# How we picked a crystal by its minimum direct gap from crystals of three elements

Here the task was to find, among 9 crystals of three elements, a crystal with a minimum direct gap of 2.1 eV (tolerance 0.1 eV). We worked through them one by one with PBE calculations in SIESTA. The geometries came from an earlier relaxation with PBEsol. For every candidate the mean atomic mass was on hand from the start, listed in the table below.

```
candidate  structure  mean atomic mass (u)
Na2Ag3Cl5       C2/m                  54.7
YAlO3       P6_3/mmc                  32.8
YInN2           Cmmm                  57.9
ZnHgS2            P2                  82.5
MgSiO3          C2/m                  20.1
MgPbO2          Amm2                  65.9
Zr4HfO10      I4/mmm                  46.9
AlBiO3           R3m                  56.8
Al4GeO8         C2/m                  23.7
```

Earlier work on crystals of three elements had shown that a higher mean atomic mass mostly meant a smaller minimum direct gap, so we chose accordingly.

The search began with YInN2, at 1.0 eV. It was too low, so we went for a crystal with a lower mean atomic mass. That was Zr4HfO10, at 46.9 u, and it came out at 3.4 eV. A straight line through the last two results put the target at a mean atomic mass of about 52.9 u. Of the crystals left, Na2Ag3Cl5 came nearest, with 54.7 u, and it gave 2.1 eV. This was the crystal we wanted, so we stopped there.